Which of 11 crystals of space group C2/m has a minimum optical phonon frequency of 103.57 cm⁻¹, within 5.00 cm⁻¹? The minimum optical phonon frequency is calculated with PBEsol in the unnamed plane-wave code, one candidate at a time. The bulk modulus of each candidate, known from earlier calculations:

```
candidate   bulk modulus (GPa)
Cs2BiSbTe4               27.55
Zr3HfN4                 272.86
GdGaO3                  144.15
VW2Si6                  216.79
Sc7AlN8                 215.59
Ta8Nb2C5                264.95
YS2                      77.01
YIn4N5                  173.11
Si3GeO8                 275.89
Al2PtRh                 187.57
SiGePb                   53.60
```

Earlier results show a pattern for crystals of space group C2/m. Those with a higher bulk modulus mostly also have a higher minimum optical phonon frequency, which guides the next pick.

The search starts with VW2Si6, which gives 166.69 cm⁻¹.

The result exceeds the target, so the search moves to a lower bulk modulus: YS2 (77.01 GPa) yields 85.08 cm⁻¹.

Below the target. A higher bulk modulus is tried with YIn4N5 (173.11 GPa), which gives 111.21 cm⁻¹.

On a straight line through the last two points, the target lies near a bulk modulus of 145.01 GPa. GdGaO3 (144.15 GPa) is nearest and yields 100.99 cm⁻¹.

This is the crystal the search was for, and no further candidate is checked.